**Screening of crystals that contain phosphorus for density**

Calculations with r2SCAN in the unnamed plane-wave code, made for one candidate at a time, are used to identify which of 10 crystals that contain phosphorus has a density of 4.91 g/cm³, within 0.05 g/cm³.

Known values of the mean atomic mass for all candidates appear in the table below.

| candidate | mean atomic mass (u) |
|---|---|
| B6SbP5 (P31m) | 28.46 |
| Ga2SbP (Ima2) | 73.05 |
| AlIn3P4 (P-43m) | 61.92 |
| AlGa3PN3 (Cm) | 38.64 |
| Cd2Sn2AsP3 (Cm) | 78.76 |
| GaIn3SbP3 (R3m) | 78.61 |
| AlIn2SbP2 (I4mm) | 73.39 |
| Al5InPN5 (P3m1) | 29.23 |
| Y3ZnTlP4 (P-43m) | 73.37 |
| NaMgP (P6_3mc) | 26.09 |

For crystals that contain phosphorus, earlier results indicate that the density is mostly higher where the mean atomic mass is higher. This trend guides the choice.

1. For the first candidate, NaMgP, the density comes out as 1.75 g/cm³.
2. The value is below the target. Moving to a higher mean atomic mass, the search turns to Cd2Sn2AsP3 (78.76 u), which gives 4.97 g/cm³.
3. From a straight line through the two latest points, a mean atomic mass of about 77.78 u is expected to meet the target. Next comes GaIn3SbP3, whose mean atomic mass of 78.61 u is the closest available, with a result of 4.94 g/cm³.

Since its value falls within the tolerance, this crystal is the one sought.